## Matching a wanted elastic constant C13 across crystals of three elements

Which of 13 crystals of three elements has an elastic constant C13 of 101.8 GPa, within 8.0 GPa? We calculate the elastic constant C13 for one candidate at a time, with PET-OMat-S in UPET 0.3.1. For each candidate, earlier calculations provide the mean nearest-neighbour distance. We list these values below.

| candidate | mean nearest-neighbour distance (Å) |
|---|---|
| PdIrSi (P-62m) | 2.4290 |
| BaCuSn3 (I4mm) | 2.8739 |
| VGa3O7 (R3m) | 1.8258 |
| Pt4GeTe5 (R-3m) | 2.7962 |
| Al3Bi2As (P3m1) | 2.6336 |
| MnCoNi6 (P4/mmm) | 2.4801 |
| In4As3P (R3m) | 2.6411 |
| Fe2CoNi (R-3m) | 2.5103 |
| TaW2N3 (P-62m) | 2.2132 |
| In5AsP4 (R3m) | 2.5881 |
| ZrNb3N4 (R-3m) | 2.2390 |
| Cd3SeS2 (I-4m2) | 2.5954 |
| NiCuAg (P3m1) | 2.5557 |

We draw on earlier results for crystals of three elements. In these, a larger mean nearest-neighbour distance mostly means a lower elastic constant C13. That steers the choice.

NiCuAg goes first. It gives 85.0 GPa. The value falls short. We choose MnCoNi6, whose mean nearest-neighbour distance of 2.4801 Å is smaller. The calculation yields 145.2 GPa. We draw a straight line through the last two points. It predicts the target near a mean nearest-neighbour distance of 2.5346 Å. The closest remaining candidate is Fe2CoNi (2.5103 Å). Its result is 96.7 GPa. This is the crystal we are looking for, so the search ends.